## Finding the share of Ta replaced by Nb at which Ta3N5 (Cmcm) reaches a target formation energy

For Ta3N5 (Cmcm), the share of Ta replaced by Nb is sought at which the formation energy comes to −1.0068 eV/atom, with a tolerance of 0.0100 eV/atom. Each run is a MACE-MPA-0 calculation in MACE. Calculations are available only at 0, 33.3, 66.7, 83.3 and 100 %.

The first run, at 100 %, gives −0.8252 eV/atom. A value that is too high at the extreme setting of the range leaves only one direction open. The search continued with 83.3 % and obtained −0.8707 eV/atom. A straight line through the previous two results crosses the target at about 33 %. Taking the nearest available setting, 33.3 %, yields −1.0137 eV/atom. This meets the target −1.0068 eV/atom within the tolerance, and no further run is needed.